Screening crystals of space group P-3m1 by volume per atom

Of 11 crystals of space group P-3m1, I want the one whose volume per atom is 30.964 Å³, within 0.800 Å³. Calculations with r2SCAN in the unnamed code are done for one candidate at a time.

Here is the mean atomic mass of each candidate, known beforehand.

<table>
<tr><th>candidate</th><th>mean atomic mass (u)</th></tr>
<tr><td>Te2S3</td><td>70.3</td></tr>
<tr><td>Ge2Sn</td><td>88.0</td></tr>
<tr><td>Ge2Sb2Te5</td><td>114.1</td></tr>
<tr><td>AlNi2</td><td>48.1</td></tr>
<tr><td>MoS2</td><td>53.4</td></tr>
<tr><td>Al2O3</td><td>20.4</td></tr>
<tr><td>Ga2Si3</td><td>44.7</td></tr>
<tr><td>Mg3Sb2</td><td>63.3</td></tr>
<tr><td>Cs3Cl2</td><td>93.9</td></tr>
<tr><td>Sn2S3</td><td>66.7</td></tr>
<tr><td>CaAl2Ge2</td><td>47.9</td></tr>
</table>

The choice is guided by earlier results for crystals of space group P-3m1. In these, crystals with a higher mean atomic mass mostly also have a larger volume per atom.

1. The first candidate is Ga2Si3, and its volume per atom comes out as 18.234 Å³.
2. That is too low, so the next candidate should have a higher mean atomic mass: Ge2Sn, with 88.0 u. It gives 26.998 Å³.
3. A straight line through the last two results puts the target at a mean atomic mass of about 107.6 u. Of those left, Ge2Sb2Te5 comes nearest (114.1 u). It gives 30.866 Å³.

That matches the target of 30.964 Å³, and the search stops after three runs.